The question is which of 12 crystals with the cubic perovskite structure reaches a transverse speed of sound of 3.467 km/s, with a tolerance of 0.100 km/s. Candidates are calculated individually with PBEsol in SIESTA. The volume per atom of each candidate is known from earlier calculations and is listed below.

\begin{tabular}{lr}
\hline
candidate & volume per atom (Å³) \\
\hline
BaWO3 & 13.1 \\
NaAgF3 & 15.8 \\
PbTiO3 & 12.1 \\
CsCdF3 & 17.7 \\
BaFeO3 & 11.9 \\
SrZrO3 & 14.1 \\
CsBaH3 & 27.0 \\
SrTiO3 & 11.8 \\
CsSrH3 & 22.3 \\
CsTlI3 & 45.1 \\
KZnF3 & 13.4 \\
CsCdBr3 & 32.3 \\
\hline
\end{tabular}

The candidates are crystals with the cubic perovskite structure. For such crystals with the cubic perovskite structure, earlier results link a larger volume per atom with a lower transverse speed of sound in most cases. The choice relies on this link.

1. The search starts with BaWO3, which gives 3.332 km/s.
2. The value falls short of the target, so the search moves to a smaller volume per atom. BaFeO3, at 11.9 Å³, gives 3.906 km/s.
3. To bring the value down, PbTiO3 is calculated next, with a larger volume per atom of 12.1 Å³. It yields 3.505 km/s.

The result matches the target of 3.467 km/s within the tolerance, so this crystal is the one sought.